### In search of the right strain along [001] under uniaxial stress: the transverse strain of Sr2MgWO6 (I4/m)

The aim here is to find the strain along [001] under uniaxial stress at which Sr2MgWO6 (I4/m) attains a transverse strain of 0.15 %, to within 0.03 %. The answer comes from calculations with LDA, run in VASP. Calculations are available only at the following settings: -1, -0.5, +0.5 and +1 %.

The search begins at -1 %, where the result is 0.30 %. It is well established that a crystal that is stretched in one direction usually shrinks across it. As the current result was too high, the setting -0.5 % was the sensible next choice, and it returned 0.15 %. This meets the target within the tolerance, and two runs were needed in all.